Finding the pressure that gives SiGe (zinc blende) a chosen minimum direct gap

For SiGe (zinc blende), the minimum direct gap should reach 2.02 eV, give or take 0.02 eV. The setting varied is the pressure, and each run uses revTPSS in VASP. Runs are available only at the following settings: 0, 1, 2, 3 and 4 GPa.

The first calculation is done at 0 GPa and comes out at 1.78 eV. The search started at one end of the range of settings. That first value was too low, so the search has to head the other way. Trying 2 GPa gives 2.03 eV. That is within the tolerance of the target, so the search ends after two runs in total.